We look for a crystal among 14 crystals of space group C2 with a minimum direct gap of 4.843 eV, to within 0.200 eV. Each run covers one candidate, with PBEsol in CP2K. The formation energy of each candidate is known from earlier calculations:

```
candidate      formation energy (eV/atom)
SiGeO4                            -2.1356
ZnCu2SiSe2S2                      -0.4674
InAlN2                            -0.5581
AlGaCu2Te2Se2                     -0.4038
Si3GeO8                           -2.4568
SnSiO4                            -1.9175
HfSiO4                            -3.0785
ZnAu2SiSe2S2                      -0.2677
K2TaNbO6                          -2.6109
ScInSi2O7                         -2.7402
GaAlN2                            -0.8739
K4TiCO6                           -2.0088
AlGaCu2Se2S2                      -0.6104
Al2Ag2SeS3                        -0.7188
```

Earlier results show that for crystals of space group C2 the formation energy and the minimum direct gap mostly move in opposite directions: a higher formation energy, a smaller minimum direct gap. The choice follows this rule.

Run 1, Al2Ag2SeS3: 1.499 eV.

Since the value is too low, we pick ScInSi2O7, whose formation energy is lower at -2.7402 eV/atom. The result is 3.409 eV.

The result is below the target, so the next candidate has a lower formation energy. HfSiO4, at -3.0785 eV/atom, gives 4.849 eV.

This crystal fits the target within tolerance, so the search stops here.